## Setting the band gap of ZrSiGe2O8 (Cmmm) by means of biaxial strain in the (001) plane

The task is to find the biaxial strain in the (001) plane at which the band gap of ZrSiGe2O8 (Cmmm) reaches 4.29 eV, within 0.01 eV. Calculations with GLLB-SC in GPAW 26.7.0 answer this. These calculations start from structures relaxed with PBEsol. Calculations are available only at -1.6, -0.8, 0, +0.8 and +1.6 %.

At +0.8 %, the first run gives 4.33 eV.

This is above the target. A second point is needed to see the trend. At +1.6 % the value is 4.29 eV. The result matches the target of 4.29 eV within the tolerance. No further run is needed.